Finding which of the 15 crystals of space group P6_3/mmc has a minimum direct gap of 5.4 eV, within 0.1 eV, meant calculating the candidates one after the other, which I did with rev-vdW-DF2 in CP2K.

I started from the known mean atomic mass of each candidate, listed in the table below.

```
candidate  mean atomic mass (u)
AlCuO2                     30.6
LiNbS2                     41.0
MoTe2                     117.0
KCuTe                      76.7
MoSe2                      84.6
WO2                        71.9
CsO                        74.5
ScN                        29.5
C                          12.0
CuScO2                     35.1
NaNbS2                     45.0
InS                        73.4
MoS2                       53.4
KO                         27.5
KNbS2                      49.0
```

Earlier results for crystals of space group P6_3/mmc show that those with a higher mean atomic mass mostly have a smaller minimum direct gap, and I used this to guide the choice.

The search began with MoSe2, at 1.4 eV.

Since the result was below the target, I moved to KO, with a lower mean atomic mass of 27.5 u, and got 2.2 eV.

The value fell short, so I went on to C, whose mean atomic mass of 12.0 u is lower. It came out at 5.4 eV.

This is therefore the crystal the search was meant to find, reached after three runs.